We have 11 crystals that contain caesium. We look for one with a volume per atom of 25.3 Å³, within 0.7 Å³. Each candidate is calculated separately with r2SCAN, using the unnamed plane-wave code.

The table lists the known mean atomic mass of each candidate.

| candidate | mean atomic mass (u) |
|---|---|
| Cs3KF4 (Pm-3m) | 64.23 |
| CsYO2 (P6_3/mmc) | 63.45 |
| CsSeN (Amm2) | 75.30 |
| Cs2PtI3F3 (Fmm2) | 99.84 |
| Cs2PdBr4 (P4/mmm) | 98.84 |
| Cs2Cd2Br3Cl3 (Pmm2) | 83.67 |
| CsCl (CsCl type) | 84.18 |
| Cs2PtCl4 (P4/mmm) | 86.10 |
| Cs2AlCuBr6 (Fm-3m) | 83.58 |
| CsRbCuBr4 (I-4m2) | 85.93 |
| Cs2GeF6 (Fm-3m) | 50.27 |

Earlier results for crystals that contain caesium show that those with a higher mean atomic mass mostly have a larger volume per atom. We use this to choose the next candidate.

We start with CsYO2. The result is 20.6 Å³. The value is below the target. The next candidate should have a higher mean atomic mass. We take CsSeN, whose mean atomic mass is 75.30 u. The result is 28.3 Å³. This is too high. So we pick a crystal with a lower mean atomic mass: Cs3KF4, with 64.23 u. It gives 25.6 Å³. This matches the target of 25.3 Å³, so this crystal is the answer.